I want to know at what strain along [110] under uniaxial stress the volume per atom of Ge2Sn3 (P4/mbm) comes to 22.96 Å³, within 0.01 Å³, and I determine this from LDA calculations run in CP2K 2026.2. My runs are limited to -0.5, 0, +0.5 and +1 %.

My first setting was 0 %, which gives 22.93 Å³.

It is known that stretching a crystal usually gives it more volume. The value I have is too low, so I stepped to +1 % on the appropriate side and obtained 22.99 Å³.

The straight line through the last two results meets the target at about +0.50 %. At +0.5 %, the closest setting, the result is 22.96 Å³.

This is close enough to the target of 22.96 Å³, and the search ends after three runs.